The question is which pressure gives ZrMoS4 (P2/m) a lattice parameter c of 5.870 Å, allowing 0.008 Å. It is settled by rev-vdW-DF2 calculations in VASP. Runs exist for 0, 2, 4 and 8 GPa only.

A first calculation at 0 GPa returns 5.913 Å. The value so far is too high. Since pressure usually shortens the lattice parameters, the next setting is 4 GPa, on the side this points to. It gives 5.820 Å. Drawing a straight line through the two latest results puts the target near 1.8 GPa. At 2 GPa, the nearest setting, the result is 5.865 Å. The search is complete after three runs, since the result lies within the tolerance.